**Crystals that contain magnesium: a search by Young's modulus**

We search 13 crystals that contain magnesium for one with a Young's modulus of 72.5 GPa, allowing 5.0 GPa either way. Each candidate is calculated on its own, with SevenNet-0 in SevenNet. Before we start, it helps to look at the formation energy of each candidate. These values come from earlier calculations:

| candidate | structure | formation energy (eV/atom) |
|---|---|---|
| MgZn3Cd2O6 | C2 | -1.50 |
| MgZn5S6 | R3 | -0.90 |
| Mg2Sn | antifluorite | -0.19 |
| Ba3Mg2CdB3O9F3 | R3 | -2.82 |
| MgSiO3 | Ibam | -2.81 |
| Mg5SnO6 | C2/m | -2.28 |
| MgPt4Sn | F-43m | -0.44 |
| Mg3CdH8 | Cmmm | -0.08 |
| MgAl3GaCdO8 | R3m | -2.52 |
| Mg2Zn2CdO5 | Imm2 | -1.84 |
| Mg6ZnS7 | R-3m | -1.29 |
| MgHf2O5 | Cmcm | -3.36 |
| MgHg3Se2S2 | Amm2 | -0.43 |

We can use a trend seen in earlier results for crystals that contain magnesium. Those with a higher formation energy mostly have a lower Young's modulus, which tells us where to look. First we calculate MgSiO3 and get a Young's modulus of 89.8 GPa. We are above the target, which points to a higher formation energy. The next candidate is Mg5SnO6, with a formation energy of -2.28 eV/atom, and it gives 118.3 GPa. Here the rule of thumb fails, since Mg5SnO6 gives a value further from the target. The formation energy is not all that matters, so we keep searching. Since the result is too high, the next candidate should have a higher formation energy. We take MgZn5S6 (-0.90 eV/atom) and get 73.4 GPa. This crystal matches the target of 72.5 GPa, so we are done after three runs.